For PbBiSbTe4 (I-4m2), the pressure giving a lattice parameter a of 6.0679 Å within 0.0070 Å is sought by calculation (PBEsol, GPAW). The calculations can be done at 0, 1, 2, 3 and 4 GPa and at no other settings.

The first calculation, at 0 GPa, yields 6.2127 Å. Current value: too high. Since pressure usually shortens the lattice parameters, the next setting is 2 GPa. Result: 6.1337 Å. A straight line through the last two runs reaches the target at about 3.7 GPa. Nearest available setting 4 GPa: 6.0664 Å. Search complete after three runs: 4 GPa, with 6.0664 Å.

Each of the runs above appears in the following table, earliest first.

```json
[
  {"pressure (GPa)": 0, "a (Å)": 6.2127},
  {"pressure (GPa)": 2, "a (Å)": 6.1337},
  {"pressure (GPa)": 4, "a (Å)": 6.0664}
]
```